At what share of Ni replaced by Cu does the density of LaNi5 (P6/mmm) reach 8.527 g/cm³, to within 0.020 g/cm³? This is answered with a series of optB86b-vdW calculations in VASP. No intermediate settings are available, as runs are limited to 0, 40, 60, 80 and 100 %.

Starting at 100 % gives a value of 8.084 g/cm³. With the first run at the limit of the range giving too low a value, the remaining settings all lie on one side of it. Of these, 80 % is taken next. The result is 8.228 g/cm³. Drawing a straight line through the two most recent points suggests about 38 %. The closest setting that can be used is 40 %, yielding 8.417 g/cm³. A linear estimate from the last two results puts the target at roughly 17 %, so the next run is at 0 %. It gives 8.538 g/cm³. This lies within the tolerance, so the search ends.